# Adjustment of share of As replaced by Sb to obtain a given shear modulus in BAs (zinc blende)

At which share of As replaced by Sb does the shear modulus of BAs (zinc blende) come to 97.6 GPa, within a tolerance of 2.0 GPa? This is established through calculations with PBEsol using VASP. Results can be obtained at 0, 33.3, 66.7, 83.3 and 100 %, and at no other settings.

At 33.3 %, the first run produces a value of 110.2 GPa. The value exceeds the target, but one run gives no indication of the direction to take. A second run at 83.3 % gives 90.8 GPa.

The last two runs, joined by a straight line, indicate the target at roughly 66 %. The closest setting that can be used is 66.7 %, where the result is 96.4 GPa. This agrees with the target within the tolerance, so no further calculation is required.